Screening crystals that contain arsenic for a specified static permittivity

Task: search 10 crystals that contain arsenic for a static permittivity of 11.3 within 0.1, running PBEsol in VASP for one candidate at a time. Start from band gap, known for each candidate from earlier calculations.

\begin{tabular}{lr}
\hline
candidate & band gap (eV) \\
\hline
SrAsH (R3m) & 0.44 \\
As3N5 (Imm2) & 1.05 \\
Al4As3P (Cm) & 1.61 \\
Al5As4P (I-4) & 1.34 \\
Al2GaAs2P (Imm2) & 1.33 \\
Zn3Al3As2PS3 (Cm) & 1.42 \\
Al2GaAs3 (Imm2) & 1.33 \\
Na3AsS4 (P-42\_1c) & 1.40 \\
Al4GaAs5 (Imm2) & 1.33 \\
AlAsO4 (P3\_221) & 3.97 \\
\hline
\end{tabular}

For crystals that contain arsenic, earlier results show that those with a larger band gap mostly have a lower static permittivity, so the choice follows band gap.

Candidate 1 is Na3AsS4, which gives 10.8. This is too low, so a crystal with a smaller band gap comes next: Al2GaAs2P, with a band gap of 1.33 eV. It gives 12.2. To bring the value down, we choose a larger band gap. Al5As4P has 1.34 eV and gives 11.3. The search ends here: this crystal is the one sought, after three runs.